The question for PbSe (single layer) is at which share of Se replaced by S its band gap reaches 1.958 eV, within 0.004 eV. We answer it with PBE calculations in GPAW 26.7.0. Only the settings 0, 37.5, 50, 75 and 100 % are available for runs.

A first run at 37.5 % yields 1.947 eV. The result falls short of the target, but one run alone cannot show which way to move. We therefore ran 75 %, which gives 2.017 eV.

We now know the target falls between 37.5 % and 75 %. The run at 50 %, inside that range, gives 1.956 eV. This result is inside the tolerance, so the search is complete. For exactly 1.958 eV, interpolation between the runs gives a setting of about 50.8 %.